**A wanted band gap among crystals that contain gallium: work so far**

The question is which of 10 crystals that contain gallium has a band gap of 2.4 eV, within 0.1 eV. I answer it by calculating the candidates one after another with revPBE in FLEUR MaX-R8.1. All structures were relaxed beforehand with PBEsol, and I kept them fixed for the calculations reported here.

The following table lists the known mean atomic mass for each candidate.

| candidate | structure | mean atomic mass (u) |
|---|---|---|
| NbGaO4 | P-4m2 | 38 |
| GaIn3S4 | Cmmm | 68 |
| Al2Ga3InN6 | P3m1 | 38 |
| GaP | NiAs type | 50 |
| Ga2O3 | R-3 | 37 |
| Al2Ga2AsP3 | Amm2 | 45 |
| Ga3InN4 | P3m1 | 48 |
| GaAlSb2 | P-4m2 | 85 |
| GaCuSe2 | I-42d | 73 |
| GaInO3 | R-3 | 47 |

Earlier results for crystals that contain gallium show that those with a higher mean atomic mass mostly have a smaller band gap, and I used this to guide my choice. The first calculation, for GaIn3S4, gives 0.0 eV. The value is too low. So the next pick is Ga2O3, whose mean atomic mass is lower, at 37 u. It gives 2.9 eV. Drawing a straight line through the two latest results suggests a mean atomic mass of roughly 42 u. The closest remaining crystal is Al2Ga2AsP3, at 45 u, which yields 1.4 eV. The value is below the target. I therefore chose NbGaO4, with its lower mean atomic mass of 38 u, and got 2.4 eV. This crystal meets the target of 2.4 eV, and I stopped the search here.